We have 10 crystals that contain bromine and want the one whose transverse speed of sound is 1.24 km/s, give or take 0.04 km/s. Using PBEsol in VASP, we compute the transverse speed of sound candidate by candidate.

We start from known values. Earlier calculations give the following volumes per atom:

```
candidate           structure  volume per atom (Å³)
Cs2PdBr3Cl               Amm2                  39.4
NaLiBr2                P4/mmm                  23.2
K2SeBr6                 Fm-3m                  30.8
Na4Br3F                 Pm-3m                  23.6
Ag3BrCl2               I4/mmm                  21.1
LiBr                NiAs type                  19.7
Zn6P3I2Br                P31m                  24.6
Cs2Cd2I3Br3              R-3m                  37.0
Li3BrCl2               I4/mmm                  17.5
CsHgBr3      cubic perovskite                  34.1
```

We can use a trend from earlier results. For crystals that contain bromine, the transverse speed of sound is mostly lower where the volume per atom is larger.

The first candidate is LiBr, and its transverse speed of sound comes out as 2.19 km/s. Above the target, so we choose CsHgBr3, whose volume per atom of 34.1 Å³ is larger, and obtain 1.35 km/s. The last two results, joined by a straight line, suggest a volume per atom of about 36.0 Å³. Nearest among the rest is Cs2Cd2I3Br3 with 37.0 Å³, and it comes out at 1.53 km/s. The rule of thumb fails for Cs2Cd2I3Br3, whose result moves away from the target. The volume per atom is not everything, so the search goes on. Since the result is above the target, we pick Cs2PdBr3Cl, with a larger volume per atom of 39.4 Å³. Result: 1.24 km/s. This is the crystal we were looking for, found after four runs.